**Matching the effective hole mass of NaN3 (R-3m) to a goal through the pressure**

At what pressure does the effective hole mass of NaN3 (R-3m) come to 2.104 mₑ, within 0.050 mₑ? Calculations with mBJ in VASP answer this. The structures used here come from an earlier relaxation with r2SCAN. The available settings are limited to 0, 2.5, 5, 7.5 and 10 GPa.

Starting at 0 GPa, the result is 2.908 mₑ. The value from the first run, made at one end of the range of settings, is too high. The remaining candidates all lie on one side of it. Taking 2.5 GPa next, we get 2.768 mₑ. The last step went the right way but not far enough, so we go on to 7.5 GPa. It gives 2.124 mₑ. That is within the tolerance, so the search ends here.